**Selecting from gallium-doped crystals by substitution energy**

With PET-OMAD-S in UPET, the substitution energy of 12 gallium-doped crystals is calculated in turn to find one within 0.040 eV of 0.305 eV.

Known values of change in volume per atom from earlier calculations:

```
candidate     crystal structure                      defect  change in volume (%)
Si7Ge3                      R3m  Ga-doped, cell of 30 atoms                 0.513
HgPd                     P4/mmm  Ga-doped, cell of 32 atoms                -0.811
Ni3Pd2Pt3Si4                 Pm  Ga-doped, cell of 24 atoms                 0.762
NbAl2Ni                   I-4m2  Ga-doped, cell of 36 atoms                -0.103
Pt2Si3                 P6_3/mmc  Ga-doped, cell of 40 atoms                 0.239
Ti4Co7Ge6                 Im-3m  Ga-doped, cell of 34 atoms                 0.033
CrAl10W                    P312  Ga-doped, cell of 36 atoms                 0.115
SiC                      P6_3mc  Ga-doped, cell of 32 atoms                 1.164
Co4SiGe3                     R3  Ga-doped, cell of 32 atoms                 0.673
AlRh3                  P6_3/mmc  Ga-doped, cell of 24 atoms                 0.149
NaAlSi                   P4/nmm  Ga-doped, cell of 24 atoms                 0.036
In3Ni5AgAu7                Amm2  Ga-doped, cell of 32 atoms                -1.099
```

Among gallium-doped crystals, a larger change in volume per atom mostly goes with a higher substitution energy, according to earlier results. The search uses this. The first result, for Ga-doped Pt2Si3, is -0.286 eV. That is too low, so a crystal with a larger change in volume per atom comes next: Ga-doped Ni3Pd2Pt3Si4, with 0.762 %. It gives 0.572 eV. A linear estimate from the last two results points to a change in volume per atom of about 0.599 %. The nearest remaining candidate is Ga-doped Co4SiGe3, at 0.673 %, which gives 0.524 eV. This is above the target. A candidate with a smaller change in volume per atom should help, and Ga-doped Si7Ge3 has one, at 0.513 %. Its result is 0.279 eV. Being close enough to 0.305 eV, this crystal ends the search.